For ZrPtGe (half-Heusler), the biaxial strain in the (111) plane was sought at which the volume per atom equalled 19.42 Å³ to within 0.05 Å³. The volume per atom was calculated with PBEsol using GPAW 26.7.0. Only the settings -2, -1, 0, +1 and +2 % were accessible to the calculations.

A first calculation was carried out at 0 % and gave 19.18 Å³. The current value was too low, and because stretching a crystal usually gives it more volume, the search turned to the side this implied. At +1 % the result was 19.41 Å³. The value was within the tolerance, so the search concluded after two runs.